### Finding the strain along [010] under uniaxial stress that gives Sc4AlGaIn2N8 (Cm) a chosen mean nearest-neighbour distance

Using MACE-MPA-0+D3(BJ) in MACE 0.3.16, we search for the strain along [010] under uniaxial stress that gives Sc4AlGaIn2N8 (Cm) a mean nearest-neighbour distance of 2.13 Å, within 0.01 Å. At settings other than 0, +1.5, +3 and +4.5 %, no runs could be done.

The first run, at 0 %, gives 2.18 Å. With the first run at the limit of the range and its value too high, only the settings on the far side were left to try. +3 % came next and gave 2.15 Å. The last two runs give a linear estimate of about +5.0 %. The nearest setting to this is +4.5 %, where the result is 2.13 Å. This meets the target within the tolerance, which ended the search.